For In2AsN (Pmn2_1), the density is to be brought to 6.07 g/cm³, within 0.01 g/cm³, by varying the share of In replaced by Ga. Calculations with PBE in VASP 6.6.1 supply the values. Only the settings 0, 25, 50, 75 and 100 % can be computed.

Starting at 50 %, the calculation returns 5.90 g/cm³.

A second point is needed, as the first is too low and says nothing about the trend. At 75 % the value is 5.72 g/cm³.

By a linear estimate from the two most recent runs, the target lies at about 26 %. At 25 %, the nearest available setting, the result is 6.04 g/cm³.

Since the last change fell short of the target, the search goes further, to 0 %. It yields 6.07 g/cm³.

The search ends here, after four runs. The result is within the tolerance.